**Finding the biaxial strain in the (001) plane that gives GaInP2 (P-4m2) a chosen phonon-limited hole mobility at 300 K**

Calculations with PBEsol in Quantum ESPRESSO locate the biaxial strain in the (001) plane at which the phonon-limited hole mobility at 300 K of GaInP2 (P-4m2) comes to 284 cm²/(V s), accepting a deviation of 4 cm²/(V s). Mobilities combine HSE06 bands (VASP) with GGA electron–phonon couplings (Quantum ESPRESSO). We compute this quantity only at -2, -1, 0 and +1 %.

The search begins at 0 %, which yields 244 cm²/(V s). This lies below the target, and one point cannot show how the value changes, so a second run follows at −1 %. It gives 276 cm²/(V s). Since the step points in the right direction but is too small, the next run is at −2 %. It yields 297 cm²/(V s). The results for −2 % and −1 % enclose the target of 284 cm²/(V s), but the available settings do not allow a closer approach. The nearest result comes from −1 % and equals 276 cm²/(V s). Linear interpolation gives an estimate of about −1.4 % for the target.